**Finding the pressure that gives ZrHf7Si8 (Pmmm) a chosen density**

We want the density of ZrHf7Si8 (Pmmm) to come to 9.2 g/cm³, give or take 0.1 g/cm³, by changing the pressure. Each run is a calculation with r2SCAN in VASP. Only the following settings are available for runs: 0, 4, 8 and 16 GPa.

At 4 GPa, the starting point, the result is 9.6 g/cm³. The value so far is too high. Since pressure raises the density, the next setting should be 0 GPa. The run at 0 GPa gives 9.2 g/cm³. That is within the tolerance, and the search is complete.